The task is to find, among 9 sulfur interstitials in crystals that contain sulfur, a crystal whose defect formation energy is 0.595 eV within 0.070 eV. Each candidate is calculated in turn with SevenNet-l3i5, using SevenNet. From earlier calculations, the maximum shift of a host atom of each candidate is already known, as listed below.

```
candidate  crystal structure                            defect  max. shift of a host atom (Å)
KCrP2S7                   C2  S interstitial, cell of 34 atoms                          1.240
Al2S3                   R-3c  S interstitial, cell of 31 atoms                          1.013
Zn2BeCdS4               P3m1  S interstitial, cell of 33 atoms                          1.028
Zn2SeS                   R3m  S interstitial, cell of 29 atoms                          1.052
MgZn2S3                 P3m1  S interstitial, cell of 25 atoms                          1.046
Nb4VS8              P6_3/mmc  S interstitial, cell of 27 atoms                          0.421
Na2S            antifluorite  S interstitial, cell of 49 atoms                          1.028
Cr2FeS4               spinel  S interstitial, cell of 29 atoms                          1.303
NaBiS2                  R-3m  S interstitial, cell of 29 atoms                          0.900
```

We are guided by earlier results for sulfur interstitials in crystals that contain sulfur: within this group, a larger maximum shift of a host atom mostly goes with a lower defect formation energy. We begin with the S interstitial in Al2S3, and its defect formation energy is found to be 2.427 eV. That is too high, so we turn to a crystal with a larger maximum shift of a host atom: the S interstitial in Cr2FeS4, whose maximum shift of a host atom is 1.303 Å. It gives 0.561 eV. This crystal is therefore the one we wanted, found after two runs.